We seek, among 11 films that contain sulfur, a crystal whose electron affinity equals 2.715 eV to within 0.100 eV. Each candidate is computed in turn with PBE0@PBE in GPAW 26.7.0. Prior to these calculations, the geometries were relaxed using r2SCAN. From earlier calculations, the band gap of every candidate is already known and is given in the following table.

```
candidate       crystal structure    film  band gap (eV)
HfSnS4(110)                  Imma   5.1 Å           2.95
Cd2HgS3(11-20)               P3m1   4.1 Å           3.36
Zn2BeSeS2(010)               Imm2   5.6 Å           3.98
KInS2(11-20)                 R-3m   3.9 Å           4.31
La2SO2(10-11)               P-3m1   9.3 Å           5.00
AgGaS2(110)                 I-42d  12.0 Å           3.50
Mg3Se2S(11-20)               P3m1   8.3 Å           4.57
Pb3Se2S(010)                 Immm   9.1 Å           2.04
CsCSN(100)                   Pnma  11.9 Å           5.87
ZnS(110)              zinc blende   7.6 Å           4.37
MgCdSeS(11-20)               P3m1  12.5 Å           3.44
```

Among films that contain sulfur, a larger band gap has mostly gone with a smaller electron affinity in earlier results. The choice of candidates follows this trend.

The calculation for La2SO2(10-11) comes first and returns 0.855 eV.

Since the value is too low, Cd2HgS3(11-20) is tried next, having a smaller band gap of 3.36 eV. It yields 3.457 eV.

The linear estimate for band gap is about 3.83 eV. Of the remaining candidates, Zn2BeSeS2(010) (3.98 eV) is nearest and returns 2.776 eV.

With this, the crystal sought is found after three runs.